Goal: among 9 films with (001) faces, find one with an electron affinity of 4.654 eV within 0.070 eV. Each candidate is calculated in turn with PBE using the unnamed code. Earlier calculations give the mean nearest-neighbour distance of each candidate:

| candidate | crystal structure | film | mean nearest-neighbour distance (Å) |
|---|---|---|---|
| Mg3Zn2O5(001) | Immm | 22.7 Å | 2.1039 |
| In2MoO6(001) | P4_2/mnm | 14.4 Å | 1.9763 |
| PbS(001) | rock salt | 9.0 Å | 2.8999 |
| FeSiO3(001) | C2/c | 5.0 Å | 1.7115 |
| SrLiSbS3(001) | P2_1/c | 12.1 Å | 2.5353 |
| AgP2(001) | P2_1/c | 10.9 Å | 2.2792 |
| MgGeO3(001) | C2/m | 22.9 Å | 1.8148 |
| MgTe(001) | rock salt | 17.9 Å | 2.9071 |
| CaBr2(001) | rutile | 4.4 Å | 2.8028 |

For films with (001) faces, a larger mean nearest-neighbour distance has mostly gone with a smaller electron affinity in earlier results. The choice is guided by that.

With Mg3Zn2O5(001) as the starting point, the result is 4.432 eV.

With the value too low, In2MoO6(001) is tried next for its smaller mean nearest-neighbour distance of 1.9763 Å. Result: 3.584 eV.

Contrary to the rule of thumb, In2MoO6(001) takes the result away from the target, showing that mean nearest-neighbour distance is not the whole story. Searching continues. Since the result falls short of the target, FeSiO3(001) follows, with a smaller mean nearest-neighbour distance of 1.7115 Å, and yields 4.693 eV.

With a result matching 4.654 eV, this crystal is the one looked for. It took three runs.